## Finding the biaxial strain in the (0001) plane at which Pt3Ru5 (P-6m2) reaches the wanted volume per atom

The question here is at which biaxial strain in the (0001) plane the volume per atom of Pt3Ru5 (P-6m2) reaches 14.661 Å³, within 0.020 Å³. I answered it with r2SCAN calculations in VASP. I should say that runs are possible at 0, +0.8, +1.6 and +2.4 % and at nothing in between.

At 0 %, the first calculation gave 14.264 Å³. The value so far is too low. Since stretching a crystal usually gives it more volume, the next setting belongs on the side that corrects this, so I tried +1.6 %, which gives 14.533 Å³.

Drawing a straight line through the last two results puts the target at roughly +2.36 %. The closest setting I could use was +2.4 %, and it gave 14.663 Å³. That meets the target within the tolerance, so there was no need to go further. In all, the search used three runs.